### The electron affinity of MoS2 (single layer) as a function of biaxial strain in its plane: locating the target

This part of the work searches over biaxial strain in its plane for MoS2 (single layer) until its electron affinity matches 5.0 eV to within 0.1 eV, using LDA calculations in GPAW. The available settings are 0, +1.5, +3 and +4.5 %, and nothing in between can be run.

At +1.5 %, the starting point, the result is 4.6 eV.

That is too low, and one run doesn't tell us which way to go, so we tried +4.5 % next. It gives 5.0 eV.

We are now within the tolerance of the target, so no further runs are needed. In total the search took two runs.